The task in this exercise is to find the biaxial strain in the (0001) plane that brings the volume per atom of Mg2TeS (P3m1) to 28.6 Å³, to within 0.1 Å³, using SevenNet-0 as implemented in SevenNet. Calculations are available only at the following settings: -2, -1, 0, +1 and +2 %.

Starting at -2 %, the calculation yields 27.8 Å³. Recall that stretching a crystal usually gives it more volume. The value so far being too low, the next run takes -1 %, and the result is 28.1 Å³. Fitting a straight line to the last two results puts the target at roughly +0.7 %. Running at +1 %, the nearest setting, gives 28.6 Å³. Here the result meets the target within the tolerance, and the search is complete after three runs.